The task is to find, among 9 crystals of space group P3m1 that contain sulfur, a crystal with a Debye temperature of 159 K give or take 5 K. We work through the candidates one by one, using SevenNet-0 in SevenNet 0.13.0.

The following table gives the known mean atomic mass for every candidate.

<table>
<tr><th>candidate</th><th>mean atomic mass (u)</th></tr>
<tr><td>Mg5HgSe2S4</td><td>50.7</td></tr>
<tr><td>CdSiCS</td><td>46.1</td></tr>
<tr><td>Mg3HgSeS3</td><td>56.1</td></tr>
<tr><td>Mg2TeS</td><td>52.1</td></tr>
<tr><td>Zn2Cd2SeS3</td><td>66.3</td></tr>
<tr><td>Cu7HgTe2S6</td><td>68.3</td></tr>
<tr><td>NaNiCuS2</td><td>41.9</td></tr>
<tr><td>Hg2SeS</td><td>128.1</td></tr>
<tr><td>Mg3TeS2</td><td>44.1</td></tr>
</table>

Earlier results for crystals of space group P3m1 that contain sulfur show that those with a higher mean atomic mass mostly have a lower Debye temperature. We use this to guide the choice among the candidates.

Starting with CdSiCS, we find a Debye temperature of 430 K.

The value lies above the target, so we turn to Hg2SeS, whose mean atomic mass of 128.1 u is higher. It comes out at 131 K.

The value lies below the target, so we turn to Cu7HgTe2S6, whose mean atomic mass of 68.3 u is lower. It comes out at 159 K.

This is the crystal we were looking for.